This section searches for the share of O replaced by Se that brings the volume per atom of BaO (rock salt) to 34.81 Å³, to within 0.70 Å³, using PBEsol calculations in VASP. Runs are possible at 0, 25, 50, 75 and 100 %, and not at any setting in between.

The first run, at 25 %, gives 25.20 Å³. This is too low. With only one run, the direction is not yet known, so a second run is made at 75 %. It gives 32.33 Å³.

A straight line through the last two runs reaches the target at about 92 %. The nearest available setting is 100 %, which gives 35.12 Å³. This is within the tolerance of the target, so the search ends after three runs.